Which of 8 crystals of space group P3m1 that contain sulfur has a density of 7.5 g/cm³, within 0.1 g/cm³? We calculate the density for one candidate at a time, with rev-vdW-DF2 in VASP 6.6.1. Each candidate comes with a known mean atomic mass, listed below.

| candidate | mean atomic mass (u) |
|---|---|
| Mo4Te2SeS5 | 73.19 |
| VPtSe3S | 85.83 |
| Ga3InS4 | 56.53 |
| Ta2NbReS8 | 74.79 |
| Ta2Mo2Se7S | 94.89 |
| NbReSe3S | 91.35 |
| WMoTe3S | 115.77 |
| TaWSeS3 | 89.99 |

Earlier data on crystals of space group P3m1 that contain sulfur show a trend. Those with a higher mean atomic mass mostly also have a higher density. We let this trend guide the search.

We start with Ta2NbReS8. The result is 6.6 g/cm³.

Too low. VPtSe3S has a higher mean atomic mass, 85.83 u. Its result is 7.1 g/cm³.

A straight line through the last two results puts the target at a mean atomic mass of about 94.66 u. Ta2Mo2Se7S comes nearest among those left, with 94.89 u. It gives 7.5 g/cm³.

That matches the target of 7.5 g/cm³, and we stop here after three runs.